### Adjustment of biaxial strain in the (10-10) plane to set the density of KLaO2 (R-3m)

At what biaxial strain in the (10-10) plane does the density of KLaO2 (R-3m) equal 4.58 g/cm³ to within 0.01 g/cm³? This is determined by PET-OMat-S+D3(BJ) calculations in UPET 0.3.1. Runs can be performed at 0, +1.2, +2.4 and +3.6 %, and at no other setting.

The search begins at 0 %, where the value obtained is 4.74 g/cm³. The current result is too high, and stretching a crystal usually lowers its density. The search therefore moves to +1.2 %. Result: 4.66 g/cm³. A straight line through the last two runs reaches the target at about +2.4 %. The nearest available setting is +2.4 %, which gives 4.58 g/cm³. The deviation from 4.58 g/cm³ is within the tolerance. The search is complete after three runs.